### Tuning the lattice parameter a of ZrTiPb2O6 (Fm-3m) by pressure

At which pressure does the lattice parameter a of ZrTiPb2O6 (Fm-3m) come to 8.03 Å, within 0.01 Å? Calculations with PBE in ABINIT answer this. Runs are available only at the following settings: 0, 2.5, 5 and 7.5 GPa.

The first calculation is done at 5 GPa and comes out at 8.07 Å. At this point the value is too high. We know that pressure usually shortens the lattice parameters. Following that, the next choice is 7.5 GPa, and the result is 8.03 Å. That is within the tolerance of the target, so the search ends after two runs in total.